**Screening crystals of space group P4/nmm for a target density of states near the Fermi level**

Calculations with rVV10 in VASP 6.6.1 were run on one candidate at a time to find which of 8 crystals of space group P4/nmm had a density of states near the Fermi level of 0.672 states/eV per atom, within 0.010 states/eV per atom. The table below gives the known mean atomic mass of each candidate.

| candidate | mean atomic mass (u) |
|---|---|
| ZrCu | 77.39 |
| FeTe | 91.72 |
| CuO | 39.77 |
| CuGeO2 | 42.04 |
| CuSnO2 | 53.56 |
| HfAg | 143.18 |
| ZrIn | 103.02 |
| TiAg | 77.87 |

Candidates were picked using a trend seen in earlier results for crystals of space group P4/nmm, where those with a higher mean atomic mass mostly showed a higher density of states near the Fermi level. The first candidate was CuSnO2, with a density of states near the Fermi level of 0.375 states/eV per atom. To bring the value up toward the target, TiAg was taken next for its higher mean atomic mass of 77.87 u. The result was 0.516 states/eV per atom. A straight line through the last two results put the target at a mean atomic mass of about 104.77 u. Of the remaining candidates, ZrIn came nearest, with 103.02 u, and it gave 1.340 states/eV per atom. The value was too high. The search moved to a lower mean atomic mass with FeTe (91.72 u), which gave 0.666 states/eV per atom. With a result within the tolerance around the target of 0.672 states/eV per atom, this crystal was taken as the match after four runs.